I want to find the pressure at which the band gap of AlB3PN3 (Imm2) reaches 0.983 eV, within 0.010 eV, using rev-vdW-DF2 calculations in VASP. My runs have to be done at one of 0, 1.5, 3, 4.5 and 6 GPa.

The first run, at 0 GPa, gives 1.167 eV. My starting point was already at the end of the range, and the result there was too high. That leaves only one direction to go, so the next run was 1.5 GPa, which gave 1.069 eV. Drawing a straight line through the last two points puts the target near 2.8 GPa. At 3 GPa, the nearest available, the result is 1.003 eV. Still short of the target after a step the right way. I tried 6 GPa, further on: 0.918 eV. Target bracketed by 3 GPa and 6 GPa. Next run at 4.5 GPa, in between: 0.955 eV. I have to stop without a match. The target of 0.983 eV falls between the results for 3 GPa and 4.5 GPa, and no setting lies between those two. Neither result is close enough. 3 GPa comes nearest, at 1.003 eV. Interpolating linearly, the target would be reached at about 3.6 GPa.

I list every run so far below, in the order in which it was made.

| pressure (GPa) | band gap (eV) |
|---|---|
| 0 | 1.167 |
| 1.5 | 1.069 |
| 3 | 1.003 |
| 6 | 0.918 |
| 4.5 | 0.955 |